# A survey of crystals of space group P4/mmm that contain oxygen for a chosen mean nearest-neighbour distance

The question here is which of 12 crystals of space group P4/mmm that contain oxygen has a mean nearest-neighbour distance of 2.36 Å, within 0.02 Å, with the mean nearest-neighbour distance calculated for one candidate at a time at the LDA level in CP2K.

For all candidates the mean atomic mass is available in advance, as the following table shows.

| candidate | mean atomic mass (u) |
|---|---|
| Ca6GeSnO2 | 46 |
| CrMoO6 | 30 |
| Ca2TiVO6 | 27 |
| YBi2ClO4 | 76 |
| LaTi2CuO6 | 39 |
| Mg2ZnGeO4 | 31 |
| TiSn3O6 | 50 |
| CaZr2PbO6 | 53 |
| Ca2Ni2O5 | 31 |
| MgZnO2 | 30 |
| Ca2SeO | 44 |
| CuScO2 | 35 |

Earlier results for crystals of space group P4/mmm that contain oxygen point to a common trend: where the mean atomic mass is higher, the mean nearest-neighbour distance is mostly larger as well. This relation guided the choice of candidates.

The search starts with CrMoO6, for which the calculation gives 1.82 Å. The value lies below the target, which points to a candidate whose mean atomic mass is higher. For CaZr2PbO6, with 53 u, the result is 2.20 Å. As the result falls short of the target, the search turns to a crystal with a higher mean atomic mass, namely YBi2ClO4 (76 u), and obtains 2.37 Å. This crystal is therefore the one that was sought, and the search ended there.